At which thickness of a film with (100) faces does the band gap of AlAgHg2S4 (I-42m) reach 0.876 eV within 0.050 eV? Determined by calculations with LDA in CP2K. Crystal structures relaxed with HSE06 before these calculations. Calculations can be run at 5.8, 8.6, 11.5 and 14.4 Å and at no other settings.

At 8.6 Å: 1.313 eV. The result is too high, but a single run does not give the direction. At 11.5 Å: 1.103 eV.

Correct direction but too small a step. Run at 14.4 Å gives 0.860 eV. The search is complete after three runs, as this result lies within tolerance.